Goal: a band gap of 2.703 eV for Mg2ZnO3 (C2/m), within 0.004 eV, by adjusting the biaxial strain in the (001) plane. All runs use PBEsol in VASP. Only the following settings can be used for a run: -3, -2, -1 and 0 %.

I start at -3 %, which gives 2.758 eV. Because the first run, at the end of the range, gave a value that was too high, I could only move in one direction. I chose -2 % and obtained 2.732 eV.

From the last two runs, a linear estimate gives roughly -0.9 %. I use -1 %, as close as the settings allow, and get 2.703 eV. That is within the tolerance, so the search stops here.